In this section, 12 crystals of space group P2_1/m that contain selenium were searched for one with a volume per atom of 29.87 Å³ to within 0.50 Å³. The runs were made one after another with PBEsol in VASP.

The values of the mean atomic mass, known in advance for each candidate, are collected below.

<table>
<tr><th>candidate</th><th>mean atomic mass (u)</th></tr>
<tr><td>FeHSe2</td><td>54</td></tr>
<tr><td>Al6Se7</td><td>55</td></tr>
<tr><td>Na5InSe4</td><td>55</td></tr>
<tr><td>Sb2TeSeS</td><td>96</td></tr>
<tr><td>Ta2Se3</td><td>120</td></tr>
<tr><td>Nb2Se3</td><td>85</td></tr>
<tr><td>BaSeO3</td><td>53</td></tr>
<tr><td>Pb3TeSe2</td><td>151</td></tr>
<tr><td>Bi4SeS5</td><td>108</td></tr>
<tr><td>SnPbTeSe</td><td>133</td></tr>
<tr><td>HgSiSe</td><td>103</td></tr>
<tr><td>CdPb3Te2Se2</td><td>143</td></tr>
</table>

Among crystals of space group P2_1/m that contain selenium, a higher mean atomic mass had mostly gone with a larger volume per atom in earlier results. The choice of candidates followed this trend.

The first candidate was Nb2Se3, whose volume per atom came out at 19.50 Å³. Too low a value led to Pb3TeSe2, whose mean atomic mass of 151 u was higher. The calculation gave 29.99 Å³. It was thus the crystal that had been looked for, with a result matching the target of 29.87 Å³.